Locating the pressure that yields a desired minimum direct gap for SiAsCl (Ima2)

The aim is a minimum direct gap of 0.793 eV (tolerance 0.020 eV) for SiAsCl (Ima2), to be reached by varying the pressure. Calculations use PBE+D3(BJ) in CP2K. Calculations are available only at 0, 0.5, 1 and 1.5 GPa.

Starting from 0 GPa, the calculation gives 1.000 eV. The opening run at the edge of the range produced a value that is too high. With one side excluded, the search continues at 1 GPa, which yields 0.833 eV. The last step went in the right direction but not far enough, so 1.5 GPa is next. It gives 0.743 eV. The target of 0.793 eV lies between the results for the neighbouring settings 1 GPa and 1.5 GPa, but neither is within the tolerance. The closest is 1 GPa, with 0.833 eV. Linear interpolation between the two places the target at about 1.22 GPa.

Below, the runs appear in the order in which they were made.

```
pressure (GPa)  minimum direct gap (eV)
0                                 1.000
1                                 0.833
1.5                               0.743
```